### Tuning the density of SrAgAs (P6_3/mmc) by strain along [1-100] under uniaxial stress

The task is to find the strain along [1-100] under uniaxial stress at which SrAgAs (P6_3/mmc) has a density of 6.38 g/cm³, to within 0.01 g/cm³. The calculations use LDA in GPAW. Only the settings -2.4, -1.2, 0, +1.2 and +2.4 % are available for runs.

Starting at 0 % gives 6.44 g/cm³. So far the result is too high. We know that stretching a crystal usually lowers its density. This points to +2.4 % as the next setting, which gives 6.38 g/cm³. The deviation from the target of 6.38 g/cm³ is within the tolerance, so no further runs are needed.